We want the mean nearest-neighbour distance of SrCo2As2 (I4/mmm) to be 2.475 Å, within 0.002 Å. The question is which shear strain between [001] and [110] gives this. Calculations with PBEsol in GPAW 26.7.0 answer it. Calculations are available only at 0, +2.25, +4.5 and +6.75 %.

At 0 %, the first calculation gives 2.488 Å.

Since the first run sits at the end of the range and gives a value that is too high, only one direction is open. We try +4.5 %. This gives 2.464 Å.

By a linear estimate, the target is reached at about +2.4 %. We take +2.25 %, the nearest setting. The run gives 2.476 Å.

With 2.476 Å, the run at +2.25 % meets the target. The search is over after three runs.